## Search for a target band gap among crystals that contain gallium

Which of 10 crystals that contain gallium comes to a band gap of 0.46 eV, within 0.08 eV, was determined through successive PBE calculations in VASP, one candidate per run. The candidates and their volume per atom, as known from earlier calculations, are set out below.

| candidate | structure | volume per atom (Å³) |
|---|---|---|
| Ga3AlN4 | Pm | 11.5 |
| AlGa3P4 | P-4m2 | 20.9 |
| Ga3In3SbAs4P | Pm | 27.1 |
| SrGa2 | P6/mmm | 26.3 |
| Ga3InSb4 | Pmm2 | 31.6 |
| Ga2InAs2P | Imm2 | 24.5 |
| ScGaN2 | R3m | 13.3 |
| Al2Ga2Sb3As | Cm | 28.4 |
| Nb2GaCoS2 | Pm | 15.5 |
| Ga7As3PN3 | R3m | 18.0 |

Among crystals that contain gallium, a larger volume per atom has in earlier results mostly gone with a smaller band gap, which served as a guide in choosing the next candidate.

The initial candidate, Ga3AlN4, has a calculated band gap of 2.22 eV. Since the value exceeds the target, the next candidate is Ga2InAs2P, whose volume per atom is larger at 24.5 Å³. Its result is 0.24 eV. From the last two results, a linear estimate points to a volume per atom of about 23.1 Å³. Among the crystals not yet calculated, AlGa3P4 lies nearest, at 20.9 Å³, and gives 1.62 eV. The search ended without a match. Taken together, the results and the rule that guided the search place the sought crystal at a volume per atom between 20.9 Å³ and 24.5 Å³, yet none of the remaining candidates falls within that interval. The closest value obtained was that of Ga2InAs2P, at 0.24 eV.